The task is to determine the pressure that brings the volume per atom of Mg (hcp) to 21.934 Å³, allowing a deviation of 0.100 Å³. Each run is an MEAM calculation in LAMMPS 22 Jul 2025. Consider only 0, 1.5, 3 and 6 GPa, since runs at any other setting are not possible here.

The run at 0 GPa returns 23.174 Å³.

With the value too high, the next setting is chosen on the side indicated by the fact that pressure lowers the volume per atom. This is 3 GPa, and the result is 21.624 Å³.

The results at 0 GPa and 3 GPa bracket the target. A run at 1.5 GPa follows and gives 22.326 Å³.

No available setting meets the tolerance. The target 21.934 Å³ falls between the results for 1.5 GPa and 3 GPa, which are adjacent settings. The closest result is 21.624 Å³, at 3 GPa. A straight line between the two results gives about 2.3 GPa for the target.